# Determination of the share of P replaced by Sb at which AlGaAsP (R3m) attains a target lattice parameter c

For AlGaAsP (R3m), the share of P replaced by Sb giving a lattice parameter c of 6.8461 Å, with a tolerance of 0.0300 Å, was searched for. The calculations were carried out at the LDA level using SIESTA. Calculations can be performed only at the following settings: 0, 33.3, 66.7 and 100 %.

At 0 %, a value of 6.7903 Å was obtained in the first run. A value below the target was obtained in the first run, which used a setting at one end of the range. The search is therefore continued on the one remaining side, with 66.7 %. The result is 7.0561 Å.

With the target lying between the results for 0 % and 66.7 %, the next calculation was performed at 33.3 %, which gave 6.9156 Å. No setting is found that meets the tolerance. The results for the neighbouring settings 0 % and 33.3 % enclose the target of 6.8461 Å without reaching it closely enough. The best result, 6.7903 Å, is recorded for 0 %. Linear interpolation gives about 15 % as the point where the target would be met.